Screening of crystals that contain carbon for a target minimum direct gap

Calculations with G0W0@PBE in ABINIT 10.8.3 are used to find, among 14 crystals that contain carbon, one with a minimum direct gap of 5.43 eV within 0.20 eV. Each calculation treats a single candidate. Structural relaxation preceded the calculations and was carried out with PBEsol.

The mean atomic mass of each candidate is already known and is listed in the following table.

| candidate | mean atomic mass (u) |
|---|---|
| SiC (wurtzite) | 20.05 |
| Cs2PtC2 (P-3m1) | 96.98 |
| SiC3 (P-4m2) | 16.03 |
| Si2GeC3 (P3m1) | 27.47 |
| TiC (zinc blende) | 29.94 |
| Si2PbC3 (P3m1) | 49.90 |
| SiC (zinc blende) | 20.05 |
| Sc2CS (P3m1) | 33.50 |
| MgAl2C2 (P-3m1) | 20.46 |
| TiSiC2 (P3m1) | 24.99 |
| GeC (zinc blende) | 42.32 |
| HfSiC2 (P3m1) | 57.65 |
| K2PtC2 (P-3m1) | 59.46 |
| Be2C (antifluorite) | 10.01 |

For crystals that contain carbon, previous calculations indicate that the minimum direct gap is mostly smaller where the mean atomic mass is higher. The candidates are selected on this basis. The search begins with TiC. Its minimum direct gap is 0.69 eV. The value lies below the target. Choosing a lower mean atomic mass, the next candidate is Be2C at 10.01 u, giving 5.32 eV. This is the crystal that was looked for, and the search stops here.